# Search among crystals that contain aluminium for a given effective hole mass

Among 11 crystals that contain aluminium, one with an effective hole mass of 0.294 mₑ, within 0.060 mₑ, is sought. The effective hole mass is obtained with WC in SIESTA 5.4.2, one candidate per run.

The table lists the band gap of each candidate, taken from earlier calculations.

| candidate | structure | band gap (eV) |
|---|---|---|
| GaAlP2 | P-4m2 | 1.5 |
| AlGaIn2O6 | P-6m2 | 1.6 |
| Al6SbAs4P | Cm | 1.2 |
| Al5AsP4 | Imm2 | 1.3 |
| ScAlGaBiO6 | R3 | 2.7 |
| AlInS3 | R3c | 1.4 |
| AlGaAg2S4 | I-4 | 1.5 |
| AlGa3Ag4O8 | R-3m | 0.8 |
| Zn2Al3InO8 | R-3m | 2.8 |
| YAl3N4 | Pm-3m | 1.4 |
| TaAlO4 | Cmmm | 1.8 |

In earlier results for crystals that contain aluminium, the band gap and the effective hole mass mostly rise together: a larger band gap comes with a larger effective hole mass. This is used to select candidates. The first calculation, for Zn2Al3InO8, yields an effective hole mass of 1.792 mₑ. The value exceeds the target, so the search moves to a smaller band gap. YAl3N4, at 1.4 eV, gives 0.398 mₑ. Fitting a straight line to the last two points gives a target band gap near 1.3 eV. Al5AsP4, with 1.3 eV, is the nearest candidate left and gives 0.436 mₑ. The rule of thumb fails for Al5AsP4, whose result lies further from the target. The band gap is thus not decisive on its own, and further candidates are calculated. To bring the value down, Al6SbAs4P is calculated next, with a smaller band gap of 1.2 eV. It yields 0.236 mₑ. The value falls inside the tolerance. This is the crystal the search was for.